The aim was to find, among 12 crystals that contain tantalum, a crystal with a formation energy of -1.095 eV/atom within 0.100 eV/atom. Calculations used PBEsol in VASP, one candidate after another.

For each candidate, the volume per atom is known from earlier calculations, as shown in the following table.

| candidate | volume per atom (Å³) |
|---|---|
| TaInSn2O6 (Fm-3m) | 13.588 |
| Ta2NiO6 (P4_2/mnm) | 11.139 |
| Ta3B3N8 (P-6) | 11.146 |
| TaNbAsP (Pc) | 16.302 |
| TaAl2 (P6_422) | 16.488 |
| TaNb2Ru9 (P-3m1) | 14.284 |
| ZrTaCl6 (Fm-3m) | 28.901 |
| Ta2HgMo (Heusler) | 17.485 |
| TaSi5Ge6 (Pmm2) | 21.914 |
| TaRu (P4/mmm) | 15.493 |
| Ta2NbWO8 (Imm2) | 11.545 |
| LiTaO2 (P6_3/mmc) | 9.429 |

For crystals that contain tantalum, earlier results show that the formation energy is mostly higher where the volume per atom is larger. The search made use of this. We began with Ta2HgMo, which gives 0.283 eV/atom. The result exceeds the target. LiTaO2, with its smaller volume per atom of 9.429 Å³, gives -2.493 eV/atom. A straight line through the last two results points to a volume per atom near 13.486 Å³. The nearest candidate left is TaInSn2O6 (13.588 Å³), and it gives -1.792 eV/atom. A straight line through the last two results puts the target at a volume per atom of about 17.723 Å³. Of the remaining candidates, TaAl2 comes nearest (16.488 Å³). It gives -0.052 eV/atom. The linear estimate for the volume per atom is 14.750 Å³. Among those left, TaNb2Ru9 is closest, at 14.284 Å³. Its value is -0.144 eV/atom. The search ends here with no result. The volume per atom sought lies between 13.588 Å³ and 14.284 Å³, as follows from the computed values and the search rule. None of the uncomputed candidates falls in this window. The closest result remains that of TaInSn2O6, at -1.792 eV/atom, against a target of -1.095 eV/atom.